A crystal with a volume per atom of 16.6 Å³ (tolerance 0.4 Å³) is sought among 10 crystals that contain platinum. Each candidate is calculated in turn, using PBE in VASP 6.6.1. The mean atomic mass, already known, is listed for each candidate:

\begin{tabular}{lr}
\hline
candidate & mean atomic mass (u) \\
\hline
Fe2Co7Pt (P3m1) & 71.93 \\
GaPt6Sn (P4/mmm) & 169.86 \\
Sc2PdPt (Heusler) & 97.85 \\
CePtSi2 (Cmcm) & 97.84 \\
Fe3PtSb12 (R-3) & 113.98 \\
FePt3B2 (Fmm2) & 110.45 \\
Al3NiPtRu (P4mm) & 72.63 \\
Ni3Pt (Cu3Au type) & 92.79 \\
AuPt (CsCl type) & 196.03 \\
Tm6Hf3V4Pt (P6\_3/mmc) & 139.14 \\
\hline
\end{tabular}

Earlier results for crystals that contain platinum show that those with a higher mean atomic mass mostly have a larger volume per atom. This trend, which holds for crystals that contain platinum, was used to guide the choice.

GaPt6Sn is calculated first: 16.0 Å³. To raise the value, AuPt is calculated (mean atomic mass 196.03 u, higher): 16.8 Å³. With this result the search ends, since this crystal is the one being looked for.